The aim is to find the strain along [110] under uniaxial stress at which Si5GeN8 (I-4) has a mean nearest-neighbour distance of 1.738 Å, to within 0.001 Å. Calculations were performed with PET-MAD-S 1.6 using UPET. Calculations are available only at the following settings: -3, -2, -1 and 0 %.

A first calculation at −3 % gives 1.734 Å.
As stretching a crystal usually moves its atoms apart, and the value obtained so far was too low, the search continued with −1 %. The result was 1.741 Å.
On a straight line through the last two results, the target lies at approximately −1.9 %. At −2 %, the closest available setting, the value is 1.738 Å.
The result is close enough to 1.738 Å, so no further runs are needed. The search took three runs.